## Finding the pressure that gives V2RuMo (Heusler) a chosen mean nearest-neighbour distance

We want to know at which pressure the mean nearest-neighbour distance of V2RuMo (Heusler) comes to 2.594 Å, allowing a deviation of 0.001 Å. Calculations with PBEsol in VASP give the answer. You may choose only among 0, 1.5, 3, 4.5 and 6 GPa, since no other settings can be run.

We start at 0 GPa. This gives 2.599 Å.
To correct a value that is too high, we use the fact that pressure usually brings the atoms closer together. This leads to 3 GPa, and the run gives 2.589 Å.
Following a straight line through the last two points, the target should lie near 1.5 GPa. So the next run is at 1.5 GPa, the closest setting, and gives 2.594 Å.
This is within the tolerance, so the search ends after three runs.